Finding the pressure that gives MgS (rock salt) the wanted mean nearest-neighbour distance

Here we search for the pressure at which the mean nearest-neighbour distance of MgS (rock salt) equals 2.587 Å to within 0.005 Å, using PBEsol in Quantum ESPRESSO. The settings we can compute are limited to 0, 3, 6, 9 and 12 GPa.

Our first run is at 3 GPa and gives 2.560 Å.
So far the result is too low. We know that pressure usually brings the atoms closer together, and that points the search toward 0 GPa. The run with 0 GPa gave 2.590 Å.
That is inside the tolerance for a target of 2.587 Å, so we stop after two runs.
For reference, interpolation between the runs gives about 0.30 GPa for exactly 2.587 Å.